Our aim is to find the biaxial strain in the (0001) plane at which HfSiC2 (R3m) has a volume per atom of 13.563 Å³, within 0.020 Å³. To this end we carry out a series of PBE calculations in VASP. We should keep in mind that runs are possible only at 0, +0.75, +1.5 and +2.25 %.

At 0 %, the first calculation gives a value of 13.276 Å³. To correct a value that is too low, we use the fact that stretching a crystal usually gives it more volume. It points to +0.75 % as the next setting, for which we find 13.423 Å³. If we draw a straight line through the last two results, it meets the target at roughly +1.46 %. We therefore run at +1.5 %, the closest setting available, and obtain 13.569 Å³. This meets the target of 13.563 Å³ within the tolerance, which brings the search to an end.